Which of 11 crystals that contain sodium reaches a band gap of 6.57 eV, within 0.30 eV? We answer by computing candidates in turn with G0W0@PBEsol in VASP. We used structures relaxed previously with PBEsol.

The mean atomic mass is already known for every candidate, as listed below.

| candidate | structure | mean atomic mass (u) |
|---|---|---|
| NaTlGeF6 | F-43m | 46.00 |
| CsNaGeF6 | F-43m | 38.06 |
| Na3CaYSe4 | P-43m | 57.09 |
| Na3ClO | Pm-3m | 24.08 |
| NaSrP | P-62m | 47.19 |
| NaGa2AgSe4 | I-4 | 73.27 |
| NaLi3F4 | Pm-3m | 14.98 |
| NaCNO | R3m | 16.25 |
| Na2GeO3 | Cmc2_1 | 27.77 |
| NaHO | R3m | 13.33 |
| Na4Br3Cl | Pm-3m | 45.89 |

In earlier results for crystals that contain sodium, a higher mean atomic mass usually accompanies a smaller band gap. Candidates are chosen with this in mind. We start with Na2GeO3, which gives 5.63 eV. Since the value is below the target, we try Na3ClO, with a lower mean atomic mass of 24.08 u. This gives 4.13 eV. Na3ClO does not follow the trend. Its result moves away from the target, so the mean atomic mass is not the sole guide. The search goes on. Since the value is below the target, we try NaHO, with a lower mean atomic mass of 13.33 u. This gives 6.39 eV. This crystal is therefore the one sought, and the search ends.